## The strain along [110] under uniaxial stress that gives SrTiO3 (cubic perovskite) a chosen volume per atom

The target is a volume per atom of 11.769 Å³ for SrTiO3 (cubic perovskite), within 0.009 Å³. The setting to vary is strain along [110] under uniaxial stress. Each run uses PBEsol in VASP 6.6.1. The settings at which a calculation may be performed are restricted to -1, 0, +1 and +2 %.

The search begins at 0 %. There the value is 11.826 Å³.

So far the result was too high. It is known that stretching a crystal usually gives it more volume. That pointed to -1 % as the next setting. The run gave 11.766 Å³. The value is close enough to the target. No further runs are needed.